The question is at which strain along [110] under uniaxial stress the minimum optical phonon frequency of TiAl (P4/mmm) reaches 279.37 cm⁻¹, within 0.50 cm⁻¹. It is answered by calculations with r2SCAN in VASP 6.6.1. At settings other than 0, +0.75, +1.5 and +2.25 %, no runs could be done.

Starting at +2.25 %, one obtains 269.11 cm⁻¹. The first run was made at one end of the available range of settings, and its value was too low. Only settings on one side therefore remain, and the next run, at +1.5 %, gives 272.88 cm⁻¹. A straight line through the last two runs reaches the target at about +0.21 %. The nearest available setting is 0 %, which gives 279.58 cm⁻¹. This result is close enough to the target of 279.37 cm⁻¹, so the search stops here, after three runs in total.

For reference, the complete sequence of runs is given below.

| strain (%) | min. optical phonon at Γ (cm⁻¹) |
|---|---|
| 2.25 | 269.11 |
| 1.5 | 272.88 |
| 0 | 279.58 |